## Which of the films with (11-20) faces has the wanted surface energy

The aim is to find, among 10 films with (11-20) faces, one with a surface energy of 0.600 J/m², within a tolerance of 0.100 J/m². The calculations use PBEsol in Quantum ESPRESSO and are done one candidate at a time.

Earlier calculations provide the mean nearest-neighbour distance for all candidates. They are collected here.

```
candidate       crystal structure    film  mean nearest-neighbour distance (Å)
AgAu(11-20)               WC type   7.2 Å                                2.771
HfTiCN(11-20)                 R3m   9.4 Å                                2.087
Al7Ni(11-20)                P-6m2   5.7 Å                                2.561
Y3Si2I(11-20)               P-3m1   6.2 Å                                2.838
CrPtTe2(11-20)              P-3m1   6.2 Å                                2.670
Nb2CN(11-20)                P-3m1  10.5 Å                                2.130
Hf4C3N(11-20)                R-3m   6.5 Å                                2.130
GaInBi2(11-20)               P3m1   6.9 Å                                2.779
TiNiSi4(11-20)               R-3m   7.3 Å                                2.322
PtRh(11-20)                  R-3m   9.5 Å                                2.640
```

Earlier results for films with (11-20) faces show that those with a larger mean nearest-neighbour distance mostly have a lower surface energy. This guides the choice of the next candidate.

We start with Al7Ni(11-20). Its surface energy is 1.226 J/m². The result lies above the target, so the search moves to a larger mean nearest-neighbour distance. CrPtTe2(11-20), at 2.670 Å, gives 0.585 J/m². This crystal meets the target of 0.600 J/m², and the search stops after two runs.